This section looks among 11 crystals of space group P1 for one whose Young's modulus lies within 8.00 GPa of 59.28 GPa. Each candidate was calculated in turn with MACE-MPA-0 in MACE 0.3.16.

Earlier calculations give the volume per atom for every candidate, as shown below.

```
candidate     volume per atom (Å³)
Mg3Zn2CdO6                  12.910
K4Zn3CdO6                   16.589
Ba4Si3GeO12                 17.064
MgZn3Si4N8                  10.693
Zn4SiGe2SnN8                12.036
SiGe3N4O2                   13.707
Si6GeSnC4                   14.036
Y2Sc2InN5                   13.127
BiSbAsPO10                  14.202
ZrHf2Ge3N8                  12.726
MgZnCdO3                    13.751
```

Among crystals of space group P1, a larger volume per atom has mostly gone with a lower Young's modulus in earlier results. This guided the choice of candidates. A first calculation for MgZn3Si4N8 gave 272.57 GPa. The value was too high. K4Zn3CdO6 has a larger volume per atom (16.589 Å³) and gave 63.92 GPa. That places the crystal within the tolerance, and the search among the candidates ended there.